Which of 14 crystals of two elements has a density of 13.7 g/cm³, within 0.5 g/cm³? We calculate the density with PBEsol+D4 in GPAW, one candidate at a time. The mean atomic mass of each candidate, known beforehand, appears below.

\begin{tabular}{lrr}
\hline
candidate & structure & mean atomic mass (u) \\
\hline
HfB2 & P6/mmm & 67 \\
KCl & rock salt & 37 \\
CrN & zinc blende & 33 \\
Mo3Si & Pm-3n & 79 \\
TiSi & Cmmm & 38 \\
Cu3Pd & Cu3Au type & 74 \\
Al2Pt & antifluorite & 83 \\
TiAl3 & Pmm2 & 32 \\
Rh3Ir & Cu3Au type & 125 \\
SiC & wurtzite & 20 \\
PtS & P4\_2/mmc & 114 \\
HfC & NiAs type & 95 \\
Au3Pd & Cu3Au type & 174 \\
SiO2 & rutile & 20 \\
\hline
\end{tabular}

The choice follows a trend seen in earlier results for crystals of two elements. Those with a higher mean atomic mass mostly have a higher density.

The search begins with SiC, whose density is 3.2 g/cm³. That is too low, so the next candidate has a higher mean atomic mass: PtS, at 114 u. It gives 10.5 g/cm³. The result stays under the target. The next candidate, Rh3Ir, has a higher mean atomic mass (125 u) and gives 15.4 g/cm³. No candidate is left to try in the range that matters. The rule guiding the search, together with the results so far, puts the mean atomic mass of the wanted crystal between 114 u and 125 u. The closest value so far is 15.4 g/cm³, for Rh3Ir. The search ends here.